Adjusting thickness of a film with (110) faces to reach a specified density of states near the Fermi level in TiTa (CsCl type)

For TiTa (CsCl type), the thickness of a film with (110) faces is varied until the density of states near the Fermi level comes to 1.690 states/eV per atom, within 0.005 states/eV per atom. The calculations use PBE in Quantum ESPRESSO. The choice of setting is restricted to 4.6, 6.9, 9.3 and 11.6 Å.

Run 1, at 6.9 Å: 1.674 states/eV per atom.

This is under the target. A second point is needed to see which way to move, so the next run is at 11.6 Å: 1.829 states/eV per atom.

The target lies between the results at 6.9 Å and 11.6 Å, so the next run is at 9.3 Å. It gives 1.687 states/eV per atom.

That meets the target of 1.690 states/eV per atom. Search complete.